In this example, the question is which of 14 crystals of space group Pmm2 has a longitudinal speed of sound of 2.700 km/s, within 0.200 km/s. We calculate the longitudinal speed of sound for one candidate at a time, using PET-OMat-S in UPET. Before we start, let's look at the volume per atom of each candidate, as found in earlier calculations.

```
candidate,volume per atom (Å³)
CoNiPtRu,12.751
Ga2InBSb4,28.255
ZrVN2,10.485
ErZrHf2,24.159
TiAlCu6,12.622
Fe3CoNi5Pt3,12.383
Zn3Ag3Sn2,19.552
GaBSbAs,21.120
Hg4TeSeS2,30.286
CoCu2Pt2Rh,13.510
TaMoN2,10.565
CoNiCu2,11.284
CrRu6Mo,13.780
TaNb3N4,11.071
```

Since earlier results for crystals of space group Pmm2 show that a larger volume per atom mostly comes with a lower longitudinal speed of sound, the volume per atom gives us a hint about where to look.

We begin with ZrVN2. Its calculated longitudinal speed of sound is 8.408 km/s.

That is too high, so next is a crystal with a larger volume per atom: Hg4TeSeS2, at 30.286 Å³. It gives 2.791 km/s.

Here we have found the crystal we wanted, after two runs.